This search looks for a crystal with a minimum direct gap of 1.91 eV, within 0.20 eV, among 11 crystals of three elements. Each candidate in turn gets an r2SCAN+D4 calculation in VASP. All calculations use structures relaxed beforehand with r2SCAN. Below, each candidate appears with its known mean atomic mass.

```
candidate  structure  mean atomic mass (u)
AlGa2As3        Imm2                  65.2
GaB2As3         P3m1                  52.7
Si2N2O        Cmc2_1                  20.0
BaCu2O2     I4_1/amd                  59.3
AlGa3P4         Amm2                  45.0
MgZn4S5          I-4                  44.6
Ca5ZnO6        P-6m2                  30.1
SrZn2N2        P-3m1                  49.3
Lu2Si2O7        C2/m                  47.1
Al7Sb3As4        R3m                  61.0
Zn5Cd3S8        P3m1                  57.5
```

The choice follows a trend in earlier results for crystals of three elements: where the mean atomic mass is higher, the minimum direct gap is mostly smaller.

For the first candidate, Al7Sb3As4, the calculation yields a minimum direct gap of 0.96 eV.

To bring the result up toward the target, we choose a lower mean atomic mass: GaB2As3 with 52.7 u, giving 0.79 eV.

The result for GaB2As3 increases the distance to the target, against expectation from its mean atomic mass. The search proceeds with other candidates. Since the value is too low, the next choice is AlGa3P4, with a lower mean atomic mass of 45.0 u. The calculation returns 1.92 eV.

This meets the target of 1.91 eV, and the search stops after three runs.